For Cd4Te2SeS (Pm), which biaxial strain in the (001) plane brings the mean nearest-neighbour distance to 2.6181 Å, give or take 0.0020 Å? We find out by running PBEsol in VASP. In this set of calculations, runs are possible at -2.4, -1.2, 0, +1.2 and +2.4 % and nowhere in between.

Our first calculation is at 0 %, and it gives 2.6276 Å.

So far the result is too high. We know that stretching a crystal usually moves its atoms apart. That points us to −2.4 %, and this run gives 2.6113 Å.

Going by a straight line through the two latest runs, the target sits at about −1.4 %. We run at −1.2 % and obtain 2.6189 Å.

That is within the tolerance, so the search ends here after three runs.